# Finding the strain along [001] under uniaxial stress that gives Si14GeSn (P-42m) a target band gap

For Si14GeSn (P-42m), I want the strain along [001] under uniaxial stress that puts the band gap at 0.409 eV, within 0.008 eV. The runs use r2SCAN in VASP. I can give results for 0, +1.5, +3 and +4.5 % only, since these are the settings at which runs are possible.

The first run, at 0 %, gives 0.507 eV. At the extreme setting used first, the computed value is too high. The remaining settings lie on a single side, and +1.5 % is taken next. It gives 0.467 eV.

From a straight line through the last two points, the target should lie at about +3.7 %. The closest setting I can use is +3 %, and it gives 0.413 eV. This is within the tolerance, so I stopped after three runs.